Of 8 crystals that contain rhodium, one is sought whose volume per atom comes to 13.0 Å³, within 0.3 Å³. Each candidate is calculated in turn with LDA in VASP.

For each candidate, the mean atomic mass is already available:

```
candidate   structure  mean atomic mass (u)
CuRh             Cmmm                 83.23
Nb3AlRhMo3       Pmm2                 87.06
Co3Rh          P2_1/m                 69.93
NaRhO2           R-3m                 39.47
SrRhGe3          I4mm                 81.68
Al8Cu3Rh           C2                 42.45
Rh2Bi2O7        Fd-3m                 66.89
YRh         CsCl type                 95.91
```

Earlier results for crystals that contain rhodium show that those with a higher mean atomic mass mostly have a larger volume per atom. This guides the choice among the candidates.

The first candidate is Co3Rh, with a volume per atom of 10.9 Å³. The result is too low. A crystal with a higher mean atomic mass follows, CuRh at 83.23 u, and gives 12.5 Å³. A linear estimate from the last two results points to a mean atomic mass of about 87.39 u. The closest remaining candidate is Nb3AlRhMo3, at 87.06 u, which gives 15.6 Å³. After three runs, no crystal has been found. The results and the guiding rule place the mean atomic mass of the wanted crystal between 83.23 u and 87.06 u. None of the remaining candidates has a mean atomic mass in this interval. The nearest value, 12.5 Å³, belongs to CuRh.